Pressure as a means to set the lattice parameter b of FeCu2Sn (Amm2)

This search seeks the pressure at which the lattice parameter b of FeCu2Sn (Amm2) equals 5.3191 Å within 0.0020 Å, computed with SevenNet-0 in SevenNet. The accessible settings are restricted to 0, 2, 4 and 6 GPa.

At 0 GPa, the result is 5.3498 Å. With the value too high, the next step follows from physics: pressure usually shortens the lattice parameters. Hence 2 GPa, giving 5.3341 Å. The last two results, joined by a straight line, meet the target near 3.9 GPa. At 4 GPa, the closest available setting, the value is 5.3183 Å. This is within tolerance, and the search ends.